**Searching crystals of space group Pm for a target transverse speed of sound**

Here there are 10 crystals of space group Pm, and the goal is the one whose transverse speed of sound comes to 2.9 km/s, within 0.1 km/s. Each candidate is calculated separately with SevenNet-0, using SevenNet.

Earlier calculations provide the mean nearest-neighbour distance for all of the candidates, collected in this table:

```
candidate     mean nearest-neighbour distance (Å)
Al4NiPtIr2                                   2.54
CaZn2CdO4                                    2.06
Mg3Zn4CdO8                                   2.00
Hf5GeN8                                      2.01
HfTiNb2O8                                    2.02
Co2Ni3Pd3Ge8                                 2.42
PtPb3Te2Se2                                  2.78
Al5B3N8                                      1.70
InBSbAs                                      2.36
LiSc2NbO6                                    1.98
```

Earlier results for crystals of space group Pm show that a larger mean nearest-neighbour distance mostly goes with a lower transverse speed of sound, and we use that to pick the next candidate.

1. The first calculation is for InBSbAs, and the result is 1.3 km/s.
2. Since that is too low, LiSc2NbO6, with a smaller mean nearest-neighbour distance of 1.98 Å, is next. Result: 2.8 km/s.

So the search stops here, since this crystal is the one we were after, found after two runs.